Adjusting biaxial strain in the (0001) plane to reach a target density for TiSiC2 (R3m)

At which biaxial strain in the (0001) plane does the density of TiSiC2 (R3m) reach 3.654 g/cm³, within 0.010 g/cm³? I answer this with r2SCAN calculations in the unnamed plane-wave code. Only the following settings can be used for a run: -2, -1, 0, +1 and +2 %.

At 0 %, the first calculation yields 3.544 g/cm³.

So far the result has been too low. Stretching a crystal usually lowers its density, which is why I chose -2 % for the next run. The result was 3.653 g/cm³. With that, the target is met and no further runs are needed.